We search among 9 films that contain magnesium for one with a surface energy of 0.53 J/m². A difference of 0.08 J/m² is allowed. Each candidate is calculated in turn with r2SCAN in the unnamed plane-wave code. Below is the mean nearest-neighbour distance of each candidate, as found in earlier calculations.

| candidate | crystal structure | film | mean nearest-neighbour distance (Å) |
|---|---|---|---|
| MgCuO3(0001) | R-3 | 9.1 Å | 1.9003 |
| MgZn4Te5(11-20) | R3m | 4.3 Å | 2.5934 |
| Mg2PtSn(0001) | P6_3/mmc | 4.2 Å | 2.7222 |
| Mg2Zn2CdTe5(010) | Imm2 | 6.7 Å | 2.6887 |
| Mg4Se3S(11-20) | P-6m2 | 6.7 Å | 2.5151 |
| Mg3ZnO4(11-20) | R-3m | 7.5 Å | 2.0292 |
| MgCdS2(11-20) | P3m1 | 8.1 Å | 2.4215 |
| MgZn3O4(010) | Cm | 6.5 Å | 1.9004 |
| Mg2CdO3(10-10) | P-3m1 | 5.4 Å | 1.9480 |

Earlier results hold a useful hint for films that contain magnesium. Those with a larger mean nearest-neighbour distance tend to have a lower surface energy. So the mean nearest-neighbour distance guides the search.

The first candidate is MgZn4Te5(11-20). Its surface energy comes out as 0.27 J/m². The result is too low. A crystal with a smaller mean nearest-neighbour distance should help. We choose Mg4Se3S(11-20), at 2.5151 Å, and get 0.50 J/m². This is the crystal we want. It took two runs to find it.